I look for the biaxial strain in the (010) plane that gives ZnCdGeO4 (Imma) a volume per atom of 11.67 Å³, within 0.01 Å³. Method: PBEsol, run in GPAW 26.7.0. The available settings are 0, +0.5, +1 and +1.5 %, and nothing in between.

The first run, at 0 %, gives 11.56 Å³.

I need to correct a value that is too low. Given that stretching a crystal usually gives it more volume, the setting to try is +1 %. It yields 11.67 Å³. This result is within the tolerance, so no further runs are needed.